**Setting the uniaxial stress of CoNi2RuGe4 (Pm) by way of the strain along [010] under uniaxial stress**

The question is at what strain along [010] under uniaxial stress the uniaxial stress of CoNi2RuGe4 (Pm) equals 1.999 GPa, give or take 0.200 GPa. Each run is a PBEsol calculation in VASP. Only a fixed set of settings can be run here: -2.4, -1.2, +1.2 and +2.4 %.

Run one is at -2.4 % and yields -2.358 GPa. We are too low at the moment. Since more stretching needs more tensile stress, -1.2 % is the sensible next step. It comes out at -1.109 GPa.

The direction is right but the step was too short. Going further, to +1.2 %, gives 0.971 GPa. Drawing a straight line through the last two results gives roughly +2.4 %. The nearest setting we can use is +2.4 %, and it gives 1.861 GPa. Good enough. The search is finished.